This entry tracks the search for the pressure that brings the volume per atom of Ba2TiSnO6 (P4/mmm) to 12.26 Å³, within 0.05 Å³, using PBEsol calculations in VASP 6.6.1. Keep in mind that results exist only at 0, 4, 8 and 16 GPa.

We start at 0 GPa, which gives 13.27 Å³. The value so far is too high. Since pressure lowers the volume per atom, the next setting to try is 8 GPa, which gives 12.70 Å³. The last two points, joined by a straight line, hit the target at about 14.2 GPa. At 16 GPa, the nearest setting on offer, the result is 12.25 Å³. This lands within the tolerance around the target of 12.26 Å³, so no further runs are needed.